Which biaxial strain in the (001) plane brings the volume per atom of TiNbO4 (I-4m2) to 12.683 Å³, within 0.008 Å³, was established by successive CHGNet 0.3.0 calculations with the chgnet package. Only the settings 0, +1.2, +2.4 and +3.6 % can be examined, as the runs are restricted to these values.

Starting at 0 %, the calculation gives 12.630 Å³.

It is known that stretching a crystal usually gives it more volume. As the result so far was too low, the search continued with +1.2 %, yielding 12.679 Å³.

This is close enough to the target of 12.683 Å³, and the search ended after two runs.